For PdPtSi2 (Pmn2_1), the task is to locate the biaxial strain in the (001) plane that gives a density of 9.60 g/cm³, with a tolerance of 0.02 g/cm³. The runs are done with PET-OMat-S in UPET. We cannot choose the setting freely, because runs are possible only at -1.6, -0.8, 0, +0.8 and +1.6 %.

At -0.8 %, the starting point, the result is 9.84 g/cm³.

As stretching a crystal usually lowers its density, and the present value is too high, the search moves towards 0 %. With this setting we obtain 9.76 g/cm³.

A linear estimate based on the last two runs places the target at roughly +1.60 %. At +1.6 %, the closest setting we can use, the result is 9.60 g/cm³.

At +1.6 % the result is 9.60 g/cm³, which meets the target of 9.60 g/cm³ after three runs.